The question is at which pressure the lattice parameter c of H5C9Cl (P-1) reaches 18.89 Å, within 0.05 Å. Calculations with r2SCAN+D3(BJ) in the unnamed code answer it. The calculations cover only the settings 0, 2, 4 and 6 GPa.

The first run, at 0 GPa, gives 19.44 Å. So far the value is too high. It is known that pressure usually shortens the lattice parameters. The search therefore moves to 4 GPa, which gives 18.79 Å. Since the target lies between the values at 0 GPa and 4 GPa, the next run is at 2 GPa. This gives 19.03 Å. Neither 2 GPa nor 4 GPa reaches 18.89 Å within the tolerance, though the target lies between their results. These two settings are neighbours, so no setting fits. Of the two, 4 GPa is closer, with 18.79 Å. A straight line through both results meets the target near 3.2 GPa.